Calculations with rigid-ion Morse in LAMMPS were used to find the biaxial strain in the (0001) plane giving ScAlO3 (R3c) a volume per atom of 10.347 Å³, within 0.040 Å³. Runs were possible only at the following settings: -1.5, 0, +1.5 and +3 %.

The first run, at 0 %, gave 10.040 Å³. With the value so far too low, the search moved to the side indicated by the physics, because stretching a crystal usually gives it more volume. The run at +3 % gave 10.420 Å³.

The target lay between the results at 0 % and +3 %, so the next run was made at +1.5 %, between the two. It gave 10.226 Å³. No setting met the tolerance. The target of 10.347 Å³ lay between the results for the neighbouring settings +1.5 % and +3 %, but neither was close enough. The closer of the two was +3 %, with 10.420 Å³. A straight line between the two results reached the target at about +2.4 %.